# Shear strain between [100] and [010] and the minimum direct gap of Sc3InN4 (Pmmm)

At which shear strain between [100] and [010] does the minimum direct gap of Sc3InN4 (Pmmm) equal 0.706 eV, within 0.007 eV? The question is answered by PBE calculations in ABINIT 10.8.3. No settings other than 0, +1.5, +3 and +4.5 % are accessible to calculation.

The first run, at +4.5 %, gives 0.604 eV.

The value from the first run was too low, and that run already used an extreme setting. So the search can only go one way. +3 % comes next and gives 0.659 eV.

The straight line through the two most recent points crosses the target at about +1.7 %. A run at +1.5 %, the nearest available setting, gives 0.710 eV.

As this is within the tolerance of the target value, no further runs were made. The search required three runs.